Question for this entry: at which biaxial strain in the (001) plane does the density of In5S5Cl (P2_1/m) come to 4.53 g/cm³ (within 0.01 g/cm³)? I answer it with PBE runs in VASP 6.6.1. Runs are possible at 0, +0.75, +1.5 and +2.25 % and at no other setting.

Run 1 at 0 %: 4.61 g/cm³. So far the result is too high. I know that stretching a crystal usually lowers its density, so the next setting to try was +1.5 %. It gave 4.56 g/cm³. Drawing a straight line through the last two points puts the target near +2.40 %. At +2.25 %, the nearest available, the result is 4.53 g/cm³. Good enough: the result is within tolerance, and I made three runs in total.